**Screening crystals that contain oxygen for a specified band gap**

The aim is to find, among 9 crystals that contain oxygen, one with a band gap of 2.70 eV, within 0.10 eV. Candidates are calculated one by one with WC in Quantum ESPRESSO. Geometries were taken from a prior relaxation with HSE06. The mean atomic mass of each candidate is already known and is listed below.

| candidate | mean atomic mass (u) |
|---|---|
| La2ScInO6 (P2_1/c) | 53 |
| ZrO2 (P2_1/c) | 41 |
| SrSnO3 (Imma) | 51 |
| In2O3 (R-3c) | 56 |
| SiGeO4 (I-4) | 27 |
| Ga2O3 (R-3c) | 37 |
| Al2O3 (R-3c) | 20 |
| Ba2SnO4 (I4/mmm) | 65 |
| Zr2SiGeO8 (I-4m2) | 34 |

Earlier results for crystals that contain oxygen show that those with a higher mean atomic mass mostly have a smaller band gap. This guides the choice.

The first candidate is La2ScInO6, with a calculated band gap of 3.59 eV. This is too high, so the next candidate has a higher mean atomic mass: Ba2SnO4, with 65 u. It gives 2.74 eV. This meets the target: Ba2SnO4, with 2.74 eV.